The minimum direct gap of crystals of two elements: finding a match to a target

With DD-RSH-CAM in VASP 6.6.1, the minimum direct gap of 13 crystals of two elements is calculated in turn to find one within 0.4 eV of 4.0 eV. The structures were relaxed beforehand with HSE06+D3.

Each candidate comes with a known mean atomic mass, listed below.

\begin{tabular}{lrr}
\hline
candidate & structure & mean atomic mass (u) \\
\hline
H4C5 & P2\_1/c & 7 \\
Se2C & rutile & 57 \\
CS2 & rutile & 25 \\
GeCl3 & R-3 & 45 \\
CS2 & P4\_2/mnm & 25 \\
GaSe & P6\_3/mmc & 74 \\
SiS2 & CdI2 type & 31 \\
WS2 & R3m & 83 \\
HgI & I4/mmm & 164 \\
MoSe2 & R3m & 85 \\
CO2 & rutile & 15 \\
InSe & R3m & 97 \\
N2O & Pnma & 15 \\
\hline
\end{tabular}

In earlier results for crystals of two elements, mean atomic mass and minimum direct gap mostly move in opposite directions, a higher mean atomic mass coming with lower values of minimum direct gap. The next candidate is chosen accordingly.

For GeCl3, the first candidate, the minimum direct gap is 7.1 eV.

This is above the target. A candidate with a higher mean atomic mass should help, and MoSe2 has one, at 85 u. Its result is 2.0 eV.

A straight line through the last two results puts the target at a mean atomic mass of about 69 u. Of the crystals left, GaSe comes nearest (74 u), and it gives 2.3 eV.

Too low. Moving to a lower mean atomic mass, the next candidate is Se2C (57 u), which yields 4.7 eV.

The results so far and the rule that guided the search place the wanted mean atomic mass between 57 u and 74 u, but no untried candidate falls in that range. The closest result, after four runs, was that of Se2C, at 4.7 eV.